Finding a crystal with a given electron affinity among films that contain antimony

The task is to find, among 12 films that contain antimony, a crystal whose electron affinity is 3.873 eV within 0.040 eV. We use r2SCAN+D3(BJ) in VASP 6.6.1 and calculate one candidate after the other. The structures used here come from an earlier relaxation with PBE.

We start from the band gap of each candidate, which earlier calculations provide. The values are collected below.

| candidate | crystal structure | film | band gap (eV) |
|---|---|---|---|
| BaCdSbF(100) | P4/nmm | 4.6 Å | 0.980 |
| In3SbP2(100) | I-4m2 | 4.4 Å | 1.289 |
| AlBSbAs(11-20) | R3m | 3.9 Å | 1.541 |
| AlInSbP(11-20) | P3m1 | 6.4 Å | 0.516 |
| InSb(110) | – | 9 Å, Sb at the surface | 0.949 |
| Ga3SbAsP(010) | Cm | 4.1 Å | 1.675 |
| AlGa4Sb5(11-20) | R3m | 8.8 Å | 0.829 |
| Al4SbAsP2(11-20) | R3m | 6.1 Å | 0.287 |
| Bi2Sb2Te3Se3(010) | Cm | 8.4 Å | 1.323 |
| CuSbS2(100) | Pnma | 9.2 Å | 0.436 |
| BiSb3Te5Se(010) | Cm | 8.5 Å | 1.034 |
| In2SbAs(110) | – | 9 Å, Sb at the surface | 0.852 |

Earlier results for films that contain antimony show that those with a larger band gap mostly have a smaller electron affinity. We use this to guide the choice.

Starting with In3SbP2(100), we get an electron affinity of 3.640 eV. The value is too low, so we choose BaCdSbF(100), which has a smaller band gap of 0.980 eV. The calculation gives 2.868 eV. Unexpectedly, BaCdSbF(100) lands further from the target than before. The band gap alone does not decide the result. We keep searching. We need a higher result, which points to a smaller band gap. Al4SbAsP2(11-20), with 0.287 eV, gives 5.046 eV. Fitting a straight line through the last two results, the target lies near a band gap of 0.660 eV. So we try AlInSbP(11-20), with a band gap of 0.516 eV, and obtain 4.613 eV. Drawing a straight line through the last two points, we expect the target at a band gap of about 0.907 eV. We pick InSb(110), whose band gap of 0.949 eV is nearest, and get 3.843 eV. This lies within the tolerance of the target, so we have found our crystal.